For GeSnTe2 (Pmn2_1), the aim is a volume per atom of 28.10 Å³ within 0.20 Å³, reached by varying the pressure. The runs use rev-vdW-DF2 in VASP. Calculations are available only at the settings 0, 1, 2, 3 and 4 GPa.

A first calculation at 0 GPa yields 29.96 Å³.

Physical reasoning fixes the next step. The present value is too high, and pressure lowers the volume per atom, so the search continues with 2 GPa, giving 28.11 Å³. This is within the tolerance, and the search ends after two runs.